## Screening films with (10-10) faces that contain antimony for a target surface energy

Among 10 films with (10-10) faces that contain antimony, which reaches a surface energy of 1.9 J/m² to within 0.1 J/m²? VASP calculations with PBE, one candidate at a time, will tell.

The mean nearest-neighbour distance of each candidate is known from earlier calculations:

\begin{tabular}{lrrr}
\hline
candidate & crystal structure & film & mean nearest-neighbour distance (Å) \\
\hline
TiCuSb(10-10) & P6\_3/mmc & 7.8 Å & 2.67 \\
HfNi2Sb(10-10) & P6\_3/mmc & 7.3 Å & 2.45 \\
MnSb(10-10) & NiAs type & 3.5 Å & 2.68 \\
Al3Ga3Sb3As2P(10-10) & P31m & 6.3 Å & 2.50 \\
PtSb(10-10) & NiAs type & 7.3 Å & 2.73 \\
NiSb(10-10) & NiAs type & 13.7 Å & 2.57 \\
PtSb2(10-10) & P-3m1 & 13.8 Å & 2.67 \\
In6Sb5P(10-10) & P-3m1 & 7.3 Å & 2.88 \\
AlSb(10-10) & wurtzite & 15.2 Å & 2.67 \\
Na3Sb(10-10) & P6\_3/mmc & 4.6 Å & 2.87 \\
\hline
\end{tabular}

Guide for the choice: in earlier results for films with (10-10) faces that contain antimony, the surface energy was mostly lower where the mean nearest-neighbour distance was larger. Starting with AlSb(10-10), the surface energy comes out at 0.5 J/m². Since that is too low, HfNi2Sb(10-10), with a smaller mean nearest-neighbour distance of 2.45 Å, is next. Result: 1.9 J/m². The crystal fits the target 1.9 J/m². The search is finished.